A search of crystals that contain tin by minimum direct gap

Among 12 crystals that contain tin, I searched for one with a minimum direct gap of 1.465 eV, within 0.100 eV. The calculations used r2SCAN in VASP 6.6.1, one candidate per run. I took structures that had already been relaxed with PBEsol. This table lists the known mean atomic mass of every candidate.

| candidate | structure | mean atomic mass (u) |
|---|---|---|
| ZrSnPb2O6 | Amm2 | 72.0 |
| Ge3Sn3N8 | Pm | 49.0 |
| Si7Sn9 | Cmm2 | 79.1 |
| Sr2ZrSnO6 | I4/m | 48.1 |
| Hf2Ge3SnO9 | P3m1 | 55.8 |
| CdCu2SnS4 | I-4 | 60.8 |
| SrTi2SnO6 | Fm-3m | 39.8 |
| HfTiSn2O6 | P4/mmm | 56.0 |
| SiGe3Sn2N8 | C2/m | 42.5 |
| Si2Sn | Cm | 58.3 |
| Ba3Zr2SnO9 | P4/mmm | 57.1 |
| Ti3SnSe8 | P-4 | 74.5 |

I went by a trend seen in earlier results for crystals that contain tin. Those with a higher mean atomic mass mostly have a smaller minimum direct gap.

1. I started with SrTi2SnO6, which gives 1.790 eV.
2. That is too high. So the next candidate has a higher mean atomic mass: SiGe3Sn2N8, at 42.5 u. It gives 1.401 eV.

That settles it, after two runs in total.